# Finding the share of Ag replaced by Au that gives AgHgTeI (Pmma) a desired volume per atom

This section seeks the share of Ag replaced by Au at which AgHgTeI (Pmma) attains a volume per atom of 32.571 Å³, to within 0.030 Å³, using PBEsol as implemented in Quantum ESPRESSO. Calculations are available only at 0, 25, 50, 75 and 100 %, so the answer can be given only in terms of these settings.

The first setting tried is 0 %, which gives 33.907 Å³.
The opening run used a setting at the limit of the range, and its value turned out to be too high. This left only one side of the range open, so the search moved on to 25 %, where the value was 32.838 Å³.
The last step went in the right direction but not far enough, so the next run is made further on, at 75 %, giving 32.495 Å³.
The target is now enclosed by the runs at 25 % and 75 %, so the next calculation is made at 50 %, in between, and it returns 32.563 Å³.
This meets the target: at 50 % the value is 32.563 Å³, reached after four runs in total.
By interpolation between the runs, a value of exactly 32.571 Å³ corresponds to a setting of about 49.3 %.